Target: a width of the top valence band of 1.03 eV for RhAgO2 (R-3m), within 0.01 eV. To get there, the pressure is changed and each run is calculated in the unnamed plane-wave code with PBEsol. Calculations are limited to -2, -1, 0, 0.9, 2.1, 4.5, 9, 15, 22.5 and 30 GPa.

The first setting tried is 0 GPa, which gives 1.07 eV. The value is above the target. To learn the direction, -1 GPa is tried next and gives 1.05 eV. The last two runs, joined by a straight line, put the target near -2.00 GPa. Next is -2 GPa, the nearest available, with 1.02 eV. That is within the tolerance of the target, so the search stops here.